Target: a bulk modulus of 52 GPa within 1 GPa. Candidates: 10 crystals that contain indium. Calculations: PBE, VASP, one at a time.

The formation energy of each candidate is known from earlier calculations:

<table>
<tr><th>candidate</th><th>structure</th><th>formation energy (eV/atom)</th></tr>
<tr><td>GaInBiAs</td><td>Pmm2</td><td>-0.080</td></tr>
<tr><td>Ga2InAs2P</td><td>Imm2</td><td>-0.316</td></tr>
<tr><td>In2SeS2</td><td>C2</td><td>-0.491</td></tr>
<tr><td>Al2InSb3</td><td>P3m1</td><td>-0.138</td></tr>
<tr><td>In3Sb2P</td><td>I-4m2</td><td>-0.120</td></tr>
<tr><td>Al2GaInSb2As2</td><td>Fmm2</td><td>-0.235</td></tr>
<tr><td>In2CO</td><td>P3m1</td><td>-0.083</td></tr>
<tr><td>Al2Ga3InSb6</td><td>P3m1</td><td>-0.144</td></tr>
<tr><td>Ga3In3AsP5</td><td>P3m1</td><td>-0.279</td></tr>
<tr><td>InBi</td><td>P4/nmm</td><td>-0.003</td></tr>
</table>

Among crystals that contain indium, a higher formation energy has mostly gone with a lower bulk modulus in earlier results. The choice of candidate follows this trend.

Starting with In2SeS2, the bulk modulus comes out as 67 GPa.

Too high. Next candidate, higher in formation energy: Ga2InAs2P (-0.316 eV/atom), with 61 GPa.

Linear estimate from the last two results: formation energy about -0.053 eV/atom. Closest remaining candidate: GaInBiAs, at -0.080 eV/atom. Result: 41 GPa.

A straight line through the last two results puts the target at a formation energy of about -0.210 eV/atom. Nearest among those left: Al2GaInSb2As2 (-0.235 eV/atom), which gives 52 GPa.

This crystal is the one sought, and the search ends.